Here we search for the biaxial strain in the (0001) plane that gives TiWN2 (P-6m2) a Fermi velocity of 2.24 ×10⁵ m/s, with a tolerance of 0.02 ×10⁵ m/s, by running PBE calculations in CP2K. Runs are available at -1, 0, +1 and +2 % and at no other settings.

To begin, we try 0 %. The result is 2.31 ×10⁵ m/s.

We are above the target, so we need a second point to see the trend. At +1 % we get 2.45 ×10⁵ m/s.

That was the wrong direction. Turning around, we try -1 % and get 2.23 ×10⁵ m/s.

This lies within the tolerance, so we are done.